**The biaxial strain in the (0001) plane at which GaSe (P6_3/mmc) attains a specified band gap**

This brief records a search for the biaxial strain in the (0001) plane that brings the band gap of GaSe (P6_3/mmc) to 0.619 eV, to within 0.030 eV, using PBE+D3(BJ) as implemented in VASP 6.6.1. Calculations are available only at the following settings: -1, 0, +1 and +2 %.

The search begins at -1 %, which gives 1.073 eV.

An extreme setting was used for the first run, and the resulting value exceeded the target. The remaining settings all lie on one side of it. Of these, +1 % came next and gave 0.606 eV.

This meets the target within the tolerance. The search concludes after two runs.

Interpolation between the calculated points gives about +0.94 % for a value of exactly 0.619 eV.